Finding the biaxial strain in the (001) plane at which AlGa2N3 (I-4m2) reaches a target phonon-limited hole mobility at 300 K

The task is to bring the phonon-limited hole mobility at 300 K of AlGa2N3 (I-4m2) to 80.18 cm²/(V s), within 2.00 cm²/(V s), by changing the biaxial strain in the (001) plane. Each run is a PBEsol calculation in Quantum ESPRESSO 7.5. Mobilities combine HSE06 bands (VASP) with GGA electron–phonon couplings (Quantum ESPRESSO). We can only run the calculation at -1, -0.5, 0, +0.5 and +1 %. No other settings are available.

The first setting is 0 %. It gives 70.27 cm²/(V s). We are below the target. To find the direction, we also run at +1 %. This gives 52.23 cm²/(V s).

We draw a straight line through the last two results. It meets the target near -0.55 %. We run at -0.5 %, the closest setting, and get 79.75 cm²/(V s). It is within the tolerance. So three runs were enough to reach the target.